Which of 8 crystals that contain cadmium has a band gap of 0.599 eV, within 0.100 eV? We calculate the band gap with PBE in GPAW 26.7.0, one candidate at a time. The following table collects the formation energy of the candidates, as obtained in earlier calculations.

| candidate | structure | formation energy (eV/atom) |
|---|---|---|
| Zn2CdSeS2 | P3m1 | -0.6948 |
| CdNiSi2O6 | C2/c | -1.9296 |
| MgZnCd6Hg2Te10 | Pm | -0.4420 |
| Cd2P2O7 | C2/m | -1.8386 |
| LiCd2Ru | Heusler | 0.0721 |
| CdNiAg3Se4 | P-43m | -0.0603 |
| Mn2CdFe4Pb | R-3m | 0.4459 |
| ZrCdB2O6 | R-3 | -2.4735 |

The choice is guided by earlier results for crystals that contain cadmium, in which a higher formation energy mostly goes with a smaller band gap.

The first candidate is MgZnCd6Hg2Te10, and its band gap comes out as 0.327 eV.

The value is too low. Zn2CdSeS2, whose formation energy is lower at -0.6948 eV/atom, comes next and gives 0.537 eV.

This crystal meets the target within the tolerance, and no further candidates need to be checked.